A search over the volume per atom for a target pressure of Cr (fcc)

For Cr (fcc), I determine with r2SCAN calculations in VASP 6.6.1 the volume per atom at which the pressure comes to −16 GPa within 1 GPa. For this question I was limited to 11.182, 12.114, 12.235 and 12.58 Å³.

My first run, at 12.114 Å³, gives −9 GPa. At this point my result was too high. It is known that a smaller volume means a higher pressure, so the next setting I chose was 12.235 Å³, and it yielded −11 GPa. Following a straight line through the last two runs, the target should lie near 12.54 Å³. The nearest available setting, 12.58 Å³, gives −16 GPa. The run at 12.58 Å³ gives −16 GPa and thus meets the target. In total, I needed three runs.

For completeness, I list every run in the sequence in which it was carried out.

```
volume per atom (Å³),pressure (GPa)
12.114,-9
12.235,-11
12.58,-16
```